# Setting the minimum direct gap of AlN (wurtzite) by biaxial strain in the (0001) plane

At which biaxial strain in the (0001) plane does the minimum direct gap of AlN (wurtzite) come to 4.593 eV, within 0.040 eV? Calculations with PBE+D3(BJ) in VASP answer this. Runs are available only at the following settings: -2, -1, 0, +1 and +2 %.

The search starts at 0 %, which gives 4.234 eV. The value is too low, and the direction of change is not yet known. A second run at +2 % gives 3.823 eV. Drawing a straight line through the last two points puts the target near -1.7 %. The run at -2 %, the closest available setting, gives 4.577 eV. This satisfies the tolerance, so no further runs are needed. Total: three runs.